Which of 14 crystals of space group P4/nmm has a basal-plane product of resistivity and mean free path of 38.8 ×10⁻¹⁶ Ω m², within 1.0 ×10⁻¹⁶ Ω m²? We calculate the basal-plane product of resistivity and mean free path one candidate at a time with r2SCAN in the unnamed code. The following table collects the volume per atom of the candidates from earlier calculations.

```
candidate,volume per atom (Å³)
TiVSi,14.255
NiIrGe,13.155
InCu2,15.496
ZrAu,19.921
MgAlSi,17.783
ZrS,18.024
RhRu,13.617
NiPtGe,13.576
HfTiGe,18.271
RuWN,11.501
AlAgSi,17.559
RuMoN,11.426
NaAlSi,20.622
AgPt,16.122
```

The choice follows a trend from earlier results for crystals of space group P4/nmm: where the volume per atom is larger, the basal-plane product of resistivity and mean free path is mostly larger.

1. The first candidate is InCu2, and its basal-plane product of resistivity and mean free path comes out at 6.6 ×10⁻¹⁶ Ω m².
2. The last value lies below the target, so the next candidate needs a larger volume per atom. We choose NaAlSi (20.622 Å³), which gives 57.2 ×10⁻¹⁶ Ω m².
3. A linear estimate from the last two results suggests a volume per atom of roughly 18.758 Å³. The closest remaining candidate is HfTiGe, with 18.271 Å³, whose calculation yielded 10.8 ×10⁻¹⁶ Ω m².
4. The linear estimate through the last two points is a volume per atom of 19.690 Å³. The nearest candidate still open is ZrAu, with 19.921 Å³. The result is 12.2 ×10⁻¹⁶ Ω m².

The search ends without a match. The results so far and the rule that guides the search place the wanted crystal at a volume per atom between 19.921 Å³ and 20.622 Å³, but none of the untried candidates falls in that range. The closest result is that of NaAlSi, at 57.2 ×10⁻¹⁶ Ω m².